This search targets an effective electron mass of 0.66 mₑ, within 0.01 mₑ, among 9 crystals that contain tin. Each candidate is calculated separately with PBE+D3 in GPAW 26.7.0. Before the calculations, each crystal structure was relaxed with PBE.

Below, each candidate is given with its band gap from prior calculations.

```json
[
  {"candidate": "SnC2O6 (C222)", "band gap (eV)": 2.15},
  {"candidate": "Ge2SnO6 (C222)", "band gap (eV)": 2.39},
  {"candidate": "Si5SnC6 (P3m1)", "band gap (eV)": 0.93},
  {"candidate": "Rb2SnBr5Cl (I4mm)", "band gap (eV)": 1.37},
  {"candidate": "Sn4TeSeS6 (Cm)", "band gap (eV)": 0.32},
  {"candidate": "Si4GeSnO12 (C2)", "band gap (eV)": 3.68},
  {"candidate": "SnO2 (Pbcn)", "band gap (eV)": 0.75},
  {"candidate": "Rb2SnBr3Cl3 (Fmm2)", "band gap (eV)": 1.65},
  {"candidate": "BaSnP2O8 (C2/m)", "band gap (eV)": 3.71}
]
```

For crystals that contain tin, a larger effective electron mass has mostly been found together with a larger band gap, and the selection relies on this.

The search begins with Rb2SnBr3Cl3. Its calculated effective electron mass is 0.50 mₑ. To raise the result, the search moves to a larger band gap with Ge2SnO6 (2.39 eV), which gives 0.38 mₑ. The result for Ge2SnO6 moved away from the target, against the rule of thumb, so band gap does not account for everything. To raise the result, the search moves to a larger band gap with BaSnP2O8 (3.71 eV), which gives 0.69 mₑ. A linear estimate from the last two results places the target near a band gap of 3.58 eV. The closest remaining candidate, Si4GeSnO12 at 3.68 eV, yields 0.66 mₑ. The search concludes with this crystal, which matches the target.